For SrHf2PbO6 (Pmm2) I look for the biaxial strain in the (001) plane that brings the volume per atom to 14.7 Å³, give or take 0.1 Å³, using MACE-MPA-0 in MACE. My calculations are restricted to -3, -1.5, 0, +1.5 and +3 %, so the answer has to come from those runs.

Starting point: 0 %, giving 14.4 Å³. The value so far is too low. Since stretching a crystal usually gives it more volume, I moved to +3 %, which gives 15.0 Å³. The linear estimate from the last two runs is about +1.5 %. Nearest setting available: +1.5 %. Result: 14.7 Å³. Close enough to 14.7 Å³. I stop the search after three runs.

Below is each run from the steps above, kept in the order I carried them out.

```
strain (%)	volume per atom (Å³)
0	14.4
3	15.0
1.5	14.7
```